Finding the biaxial strain in the (0001) plane at which CsRe2BiO8 (P-3m1) attains a chosen strain normal to the plane

This section concerns the biaxial strain in the (0001) plane needed for the strain normal to the plane of CsRe2BiO8 (P-3m1) to reach 5.0 %, within a tolerance of 0.4 %. I ran PET-OMAD-S calculations in UPET 0.3.1 at successive settings. Calculations can be carried out only at the following settings: -3, -1.5, +1.5 and +3 %.

My first run used -1.5 % and gave a value of 2.5 %.

The value obtained so far was too low. Since a crystal that is stretched in a plane usually gets thinner across it, I chose -3 % as the next setting, which gave 5.0 %. This lies within the tolerance around the target of 5.0 %, so I ended the search after two runs.